Question: at which pressure does the density of B2PN (Cmm2) reach 2.47 g/cm³, within 0.02 g/cm³? Calculations with PBE+D3(BJ) in Quantum ESPRESSO are used to find out. Runs can be done only at 0, 1.5, 3, 4.5 and 6 GPa.

Run 1, at 0 GPa, yields 2.20 g/cm³. So far the value is too low. Known from physics: pressure raises the density. Next run uses 1.5 GPa and gives 2.31 g/cm³. The last two runs, joined by a straight line, put the target near 3.7 GPa. Next is 3 GPa, the nearest available, with 2.39 g/cm³. Straight-line estimate: 4.5 GPa. The run at 4.5 GPa, nearest to it, yields 2.47 g/cm³. This meets the target of 2.47 g/cm³. Search ends.